Matching a wanted electron affinity within films with (110) faces

Which of 10 films with (110) faces has an electron affinity of 2.056 eV, within 0.080 eV? Candidates are calculated one at a time, using HSE06 in the unnamed code.

The table lists the band gap for each candidate. The values come from earlier calculations.

```
candidate      crystal structure    film  band gap (eV)
In2GeTe(110)               I-42d   6.8 Å            0.9
MgHgTe2(110)               I-42d  13.7 Å            2.0
Cu2SiS3(110)              Cmc2_1   5.4 Å            2.1
HfO2(110)                 P2_1/c   3.6 Å            5.5
GaAlAs2(110)               I-42d   6.0 Å            0.9
Cd2SeS(110)                I-42d   6.3 Å            2.5
MgVO3(110)                  Cmcm   9.3 Å            3.6
GaAlSb2(110)               I-42d  13.0 Å            1.2
Sr2MgSb2(110)             Cmc2_1   9.2 Å            1.2
Mg2SbN3(110)              Cmc2_1   5.1 Å            1.9
```

The choice is guided by earlier results for films with (110) faces. There, a larger band gap usually means a smaller electron affinity.

The first candidate is MgHgTe2(110). Its electron affinity comes out at 3.819 eV.

Too high. HfO2(110), with a larger band gap of 5.5 eV, comes next. It yields 2.058 eV.

This crystal fits the requirement. No further candidates are needed.